# Setting the volume per atom of WC (WC type) through the share of W replaced by Mo

This section finds the share of W replaced by Mo that gives WC (WC type) a volume per atom of 10.42 Å³. The tolerance is 0.01 Å³. PBE calculations in GPAW are used. The available settings are 0, 33.3, 66.7 and 100 %. No other settings can be run.

A first calculation at 33.3 % yields 10.47 Å³. The result exceeds the target. With one point the direction is unknown, so we try 100 %, which gives 10.37 Å³. A linear estimate from the last two runs puts the target near 67 %. We run at 66.7 %, the closest setting, and get 10.42 Å³. The target is met within the tolerance, and the search is complete.